The aim was a mean nearest-neighbour distance of 2.5923 Å for Zr2InB (P6_3/mmc), with a tolerance of 0.0008 Å, reached by varying the shear strain between [11-20] and [1-100]. All runs were done in VASP at the r2SCAN level. Runs were available for 0, +1.5, +3 and +4.5 %, and only for these.

The first run, at +4.5 %, gave 2.5760 Å. The value from the first run was too low. That run had used an extreme setting, so all remaining settings lay on one side of it, and +3 % came next, giving 2.5811 Å. The straight line through the last two points crossed the target at about -0.3 %. At 0 %, the nearest setting, the result was 2.5919 Å. The search ended here, since the result was within the tolerance.